The question now is at which biaxial strain in the (001) plane the volume per atom of Mg2GeO4 (I-42d) reaches 11.98 Å³, to within 0.04 Å³. I answer it with PBEsol calculations in Quantum ESPRESSO. I can only run the calculation at -3, -1.5, 0, +1.5 and +3 %, so I will restrict the search to these settings.

Starting at 0 %, I find 12.10 Å³. The value so far is too high. Since stretching a crystal usually gives it more volume, I move to -3 %, which gives 11.76 Å³. The linear estimate from the last two runs is about -1.1 %. The nearest setting I can use is -1.5 %, and there I obtain 11.91 Å³. The search stops here without success. The results for -1.5 % and 0 % enclose 11.98 Å³, but both fall outside the tolerance. Of the two, -1.5 % comes closest with 11.91 Å³. A linear estimate between them gives about -0.9 %.

I collect every run from the steps above in the following table, in the order in which they were made.

```json
[
  {"strain (%)": 0, "volume per atom (Å³)": 12.10},
  {"strain (%)": -3, "volume per atom (Å³)": 11.76},
  {"strain (%)": -1.5, "volume per atom (Å³)": 11.91}
]
```